# A search among crystals that contain hydrogen for a given bulk modulus

We look among 10 crystals that contain hydrogen for one with a bulk modulus of 53.60 GPa, within 2.00 GPa. The bulk modulus is calculated for one candidate at a time, with LDA in Quantum ESPRESSO 7.5.

The mean nearest-neighbour distance of the candidates, from earlier calculations, is listed below.

```
candidate         structure  mean nearest-neighbour distance (Å)
LiH               rock salt                               1.9551
LaH2               fluorite                               2.4073
TiH2                 I4/mmm                               1.8809
SrIn2H2               P-3m1                               2.0466
Li4H3I                Pm-3m                               2.4581
Li4HI3                Pm-3m                               2.8058
MgH2                 rutile                               1.9049
BaHF           half-Heusler                               2.6423
CaH2               fluorite                               2.2938
LiPbH3     cubic perovskite                               1.9976
```

The choice follows a trend from earlier results for crystals that contain hydrogen: where the mean nearest-neighbour distance is larger, the bulk modulus is mostly lower.

1. For CaH2, the first candidate, the bulk modulus is 50.34 GPa.
2. Below the target, the search moves to a smaller mean nearest-neighbour distance and takes SrIn2H2 (2.0466 Å). This gives 44.96 GPa.
3. The result for SrIn2H2 moved away from the target, against the rule of thumb. So mean nearest-neighbour distance is not all that counts. The search goes on. Since the value is too low, we try LiH. Its mean nearest-neighbour distance of 1.9551 Å is smaller. The result is 40.63 GPa.
4. LiH breaks the rule of thumb. Its result lies further from the target. Other factors besides mean nearest-neighbour distance matter. The search continues. Since the value is too low, we try TiH2. Its mean nearest-neighbour distance of 1.8809 Å is smaller. The result is 158.05 GPa.
5. By a straight line through the last two points, the target lies near a mean nearest-neighbour distance of 1.9469 Å. We take MgH2, with 1.9049 Å, and obtain 54.79 GPa.

It meets the target within the tolerance. The search ends after five runs.